### Finding a crystal with a set formation energy among crystals that contain germanium

This search runs through 14 crystals that contain germanium one by one. It stops at a formation energy of −2.8973 eV/atom, within 0.1000 eV/atom. All calculations use MACE-MPA-0 in MACE.

Earlier calculations supply the volume per atom for each candidate. The table below gives them.

```
candidate           volume per atom (Å³)
Ti3Co2NiSi2Ge (Pm)                13.320
Si2GePbN4O2 (P1)                  14.469
Si2GeSn3O12 (P1)                  16.139
Zr3GeO8 (I4/mmm)                  10.955
CoPd3Si2Ge2 (Pm)                  14.698
SiGe3O8 (P-4m2)                   20.232
SiGeSn2O8 (P3m1)                  23.756
GeBi2Te2Se2 (Pmm2)                32.072
Nb2GeC (P6_3/mmc)                 14.414
SiGe4Sn (P2_1)                    24.598
HfTiGeO6 (Imm2)                    9.833
GeSn2Pb3 (Imm2)                   36.656
TiWSi2Ge2 (C2)                    14.591
GeO2 (Pccn)                       16.551
```

For crystals that contain germanium, volume per atom and formation energy tend to rise together. Earlier results show a larger volume per atom mostly paired with a higher formation energy. This steers the choice.

Candidate one is GeBi2Te2Se2. Result: −0.1546 eV/atom. The result is too high. Next is Zr3GeO8, with a smaller volume per atom (10.955 Å³). It gives −2.8686 eV/atom. The result matches −2.8973 eV/atom. This crystal is the answer.